I sought, among 11 crystals of three elements, a crystal with a density of 4.95 g/cm³ within 0.20 g/cm³. The density was computed with PBE in VASP 6.6.1, one candidate at a time.

The candidates and their known mean atomic masses are as follows.

```
candidate  structure  mean atomic mass (u)
TaFe6Si6      P6/mmm                    53
SiGe2C3         P3m1                    35
GaBC           P-6m2                    31
MgSiAs2         P3m1                    51
MgZnBr4         Cmmm                    68
Zr2TiN3         Immm                    45
GaAuTe2       I4/mcm                   130
CdSnO2        P2_1/m                    66
MnCoBi4         P2/m                   158
IrRu3Si4          Pm                    76
Lu2CdS4       spinel                    84
```

Earlier results for crystals of three elements show that those with a higher mean atomic mass mostly have a higher density. I use this to guide the choice of the next candidate.

The first candidate is Zr2TiN3, with a density of 6.63 g/cm³. This is too high, so I turned to a crystal with a lower mean atomic mass: GaBC, whose mean atomic mass is 31 u. It gives 4.67 g/cm³. On a linear estimate, the target corresponds to a mean atomic mass of about 33 u. Among the candidates not yet tried, SiGe2C3 is closest with 35 u. Its result is 4.99 g/cm³. This is the crystal I was looking for, so the search ends here, after three runs.